The aim is the pressure giving TiTa (P3m1) a density of 10.951 g/cm³, within 0.020 g/cm³, found by PET-OMat-S calculations in UPET. The computed data cover only the settings 0, 1.5, 3 and 6 GPa.

The search starts at 0 GPa, with 10.531 g/cm³. With the current value too low, the search moves to 1.5 GPa, because pressure raises the density. This setting gives 10.642 g/cm³. A straight line through the last two runs reaches the target at about 5.7 GPa, and the nearest available setting, 6 GPa, gives 10.960 g/cm³. As this lies within the tolerance, no further runs are needed. The search took three runs.